Here 16 crystals of three elements are screened for a longitudinal speed of sound of 5.717 km/s, with a tolerance of 0.200 km/s, by calculating one candidate after the other with PBEsol in VASP 6.6.1.

Here are the values of volume per atom for the candidates, all from earlier calculations:

\begin{tabular}{lrr}
\hline
candidate & structure & volume per atom (Å³) \\
\hline
SrMgS2 & R-3m & 21.7 \\
Zn6TeS5 & P3m1 & 20.6 \\
Al3P2N & Cmc2\_1 & 16.3 \\
ScTaO4 & P2\_1 & 10.8 \\
B3AsO6 & C2 & 10.9 \\
K3Cu3Sb2 & R-3m & 27.1 \\
Ge2SnN4 & P2\_1/m & 13.7 \\
TiCuMo & P4/nmm & 14.2 \\
Mg3Se2S & P3m1 & 24.9 \\
HfGeO4 & P-42\_1m & 10.9 \\
CoNiRu & P3m1 & 11.5 \\
LiSbTe2 & P-3m1 & 27.4 \\
Zn3BeTe4 & P-43m & 26.4 \\
CsK2P & Heusler & 32.6 \\
ZnCdTe2 & P-4m2 & 31.0 \\
Ca4Se3S & Pm-3m & 24.6 \\
\hline
\end{tabular}

In earlier results for crystals of three elements, those with a larger volume per atom have mostly had a lower longitudinal speed of sound, and this guides the choice here.

First up is HfGeO4, with a result of 6.861 km/s. Being too high, this calls for a candidate with a volume per atom that is larger. Al3P2N, at 16.3 Å³, gives 8.450 km/s. The result for Al3P2N moved away from the target, against the rule of thumb, so the volume per atom is evidently not all that matters. The search continues regardless. Being too high, this calls for a candidate with a volume per atom that is larger. ZnCdTe2, at 31.0 Å³, gives 3.467 km/s. The last two results, joined by a straight line, suggest a volume per atom of about 24.4 Å³. That makes Ca4Se3S the next choice, with 24.6 Å³, and it returns 5.320 km/s. A straight line through the last two results puts the target at a volume per atom of about 23.2 Å³. Of the remaining candidates, SrMgS2 comes closest at 21.7 Å³, and it gives 5.774 km/s. Since this meets the target value 5.717 km/s, the search is finished.